For AlGa3AsP3 (R3m), at which share of Ga replaced by In does the lattice parameter b come to 4.127 Å within 0.010 Å? This is settled by SevenNet-l3i5 calculations in SevenNet. We can run at 0, 33.3, 66.7, 83.3 and 100 % and at no other settings.

A first calculation at 0 % comes out at 3.927 Å. As the opening run used the end-most setting and the result was too low, the search can only go one way from here. 33.3 % gave 4.000 Å. The value moved towards the target without reaching it, so we go further, to 66.7 %, and get 4.083 Å. On a straight line through the last two results, the target would lie at about 84 %. The nearest setting to hand is 83.3 %. It gives 4.123 Å. That is near enough to 4.127 Å. Search finished after four runs.